We ask at which share of Br replaced by H the maximum zone-centre vibration frequency of KBr (rock salt) reaches 410 cm⁻¹, within 30 cm⁻¹. PBEsol calculations in Quantum ESPRESSO 7.5 answer this. Calculations are available only at 0, 25, 50, 75 and 100 %.

A first run at 75 % yields 498 cm⁻¹.

This is too high. One run does not show which way to go. A second run at 50 % gives 411 cm⁻¹.

The result lies within the tolerance. The search ends after two runs.